**Which share of P replaced by Sb gives the wanted lattice parameter b for Zn2PN3 (Cmc2_1)**

I want the share of P replaced by Sb at which the lattice parameter b of Zn2PN3 (Cmc2_1) reaches 5.4476 Å, within 0.0030 Å. I calculate it with PET-MAD-S 1.6 in UPET. My choice is limited to 0, 8.33, 12.5 and 25 %.

At 25 % the result is 5.5123 Å. I started at one end of the available settings and the value was too high. Every remaining setting lies on one side. With 12.5 % the value is 5.4811 Å. Still short of the target. I move further, to 0 %: 5.4480 Å. That is within the tolerance, so I stop here.